# Minimum direct gap of crystals that contain germanium: search for a target value

Among 9 crystals that contain germanium, one with a minimum direct gap of 2.025 eV, to within 0.100 eV, is sought. Each candidate is calculated in turn with PBEsol in VASP 6.6.1. Structures used here come from an earlier relaxation with PBE. Known values of the mean atomic mass for all candidates are given below.

| candidate | mean atomic mass (u) |
|---|---|
| Ti2GeO6 (C2) | 29.37 |
| ZnCdGeO4 (Pmma) | 44.92 |
| GeSnO4 (I4_1/a) | 42.56 |
| Si4GeC5 (R3m) | 24.50 |
| GeO2 (C222_1) | 34.88 |
| SiGeO4 (Cc) | 27.45 |
| Si10GeSn (Cm) | 39.35 |
| Ge3N4 (P31c) | 39.13 |
| GeO2 (rutile) | 34.88 |

Among crystals that contain germanium, a higher mean atomic mass has mostly gone with a smaller minimum direct gap in earlier results. The search uses this to pick the next candidate.

GeSnO4 comes first and gives a minimum direct gap of 0.894 eV.

This is too low, so a crystal with a lower mean atomic mass is next: Ge3N4, at 39.13 u. It gives 1.960 eV.

The crystal matches the target of 2.025 eV. The search ends after two runs.